Among 10 crystals that contain tungsten, the workflow searches for one with a maximum zone-centre phonon frequency without LO shift of 369 cm⁻¹ within 20 cm⁻¹. The maximum zone-centre phonon frequency without LO shift is obtained from r2SCAN+rVV10 calculations in the unnamed code, one candidate at a time. For each candidate, the mean nearest-neighbour distance is already known from previous calculations and is listed below.

| candidate | mean nearest-neighbour distance (Å) |
|---|---|
| NbWS4 (P-6m2) | 2.44 |
| Li2ZrWO6 (P4/m) | 2.01 |
| WPbSe4 (I4_1/a) | 2.44 |
| W3Te5Se (Cm) | 2.64 |
| WMoTe2Se2 (P3m1) | 2.61 |
| WMoSe2S2 (P-6m2) | 2.47 |
| W3Te5O (Cm) | 2.43 |
| WSnTeS3 (P2_1/m) | 2.50 |
| WMoO6 (Pmn2_1) | 1.77 |
| WS2 (P6_3/mmc) | 2.41 |

For crystals that contain tungsten, earlier results indicate that the maximum zone-centre phonon frequency without LO shift is mostly lower where the mean nearest-neighbour distance is larger. The search uses this to decide which candidate to try.

The first candidate is NbWS4, with a calculated maximum zone-centre phonon frequency without LO shift of 421 cm⁻¹. The last result exceeds the target, so WSnTeS3 is calculated next, with a larger mean nearest-neighbour distance of 2.50 Å. It gives 398 cm⁻¹. By a straight line through the two latest results, the target lies near a mean nearest-neighbour distance of 2.58 Å. So next is WMoTe2Se2, at 2.61 Å: 342 cm⁻¹. The search over three runs did not find the crystal it was looking for. Based on the guiding rule and the values obtained, its mean nearest-neighbour distance should lie between 2.50 Å and 2.61 Å. No untried candidate falls in this window. The value closest to the aim was 342 cm⁻¹, for WMoTe2Se2.